Finding a crystal of the required formation energy among crystals that contain boron

We are looking for a crystal with a formation energy of -1.46 eV/atom, give or take 0.05 eV/atom, among 10 crystals that contain boron. Each candidate is calculated in turn with r2SCAN, using VASP 6.6.1. Values of mean nearest-neighbour distance already calculated for the candidates:

```json
[
  {"candidate": "Ta2WB6 (R-3m)", "mean nearest-neighbour distance (Å)": 1.96},
  {"candidate": "AlGaB2N4 (Amm2)", "mean nearest-neighbour distance (Å)": 1.70},
  {"candidate": "NiPdB (P4/mbm)", "mean nearest-neighbour distance (Å)": 2.12},
  {"candidate": "RbZn2BH2O3 (R32)", "mean nearest-neighbour distance (Å)": 1.63},
  {"candidate": "InBAsN (R3m)", "mean nearest-neighbour distance (Å)": 1.97},
  {"candidate": "Ga3B2SbAs3N3 (P31m)", "mean nearest-neighbour distance (Å)": 1.91},
  {"candidate": "Mn5SiB2 (I4/mcm)", "mean nearest-neighbour distance (Å)": 2.13},
  {"candidate": "ScB3N4 (P-43m)", "mean nearest-neighbour distance (Å)": 1.70},
  {"candidate": "Al2BAs3 (P3m1)", "mean nearest-neighbour distance (Å)": 2.27},
  {"candidate": "BAsO4 (P3_121)", "mean nearest-neighbour distance (Å)": 1.51}
]
```

For crystals that contain boron, earlier data show a higher formation energy mostly accompanying a larger mean nearest-neighbour distance. That trend informs which candidate comes next. The calculation for Mn5SiB2, the first candidate, gives -0.35 eV/atom. As the result is above the target, the next candidate should have a smaller mean nearest-neighbour distance. AlGaB2N4, at 1.70 Å, comes out at -0.92 eV/atom. That is too high, so a crystal with a smaller mean nearest-neighbour distance is next: BAsO4, whose mean nearest-neighbour distance is 1.51 Å. It gives -1.82 eV/atom. A straight line through the last two results puts the target at a mean nearest-neighbour distance of about 1.59 Å. Of those left, RbZn2BH2O3 (1.63 Å) is nearest, and it gives -1.47 eV/atom. That is the one. Four runs in all.